The target is a band gap of 1.6 eV, within 0.1 eV. The candidates are 12 crystals that contain boron. One candidate at a time is calculated with HSE06 in VASP. These calculations start from structures relaxed with PBEsol.

For each candidate, the mean atomic mass is known in advance:

```
candidate    structure  mean atomic mass (u)
InBSb2            P3m1                  92.3
ScB2N3            P3m1                  18.1
ScBSb2            P3m1                  74.8
ScGaB2N4           I-4                  24.0
Al3GaInB3N8         Pm                  25.6
InBSbAs           Pmm2                  80.6
Al2BP3            P3m1                  26.3
GaB3Sb4          P-43m                  73.6
BN           rock salt                  12.4
In3BP4           P-43m                  59.9
Al2BP3           I-4m2                  26.3
GaB3SbAs3         Ima2                  56.1
```

The choice of candidate follows a rule for crystals that contain boron. In earlier results, a higher mean atomic mass mostly came with a smaller band gap. The search starts with BN. The result is 2.3 eV. The target is lower. Hence Al2BP3 (P3m1) is tried, whose mean atomic mass is higher at 26.3 u. Its value is 1.7 eV. This result meets the target of 1.6 eV. The search ends with this crystal.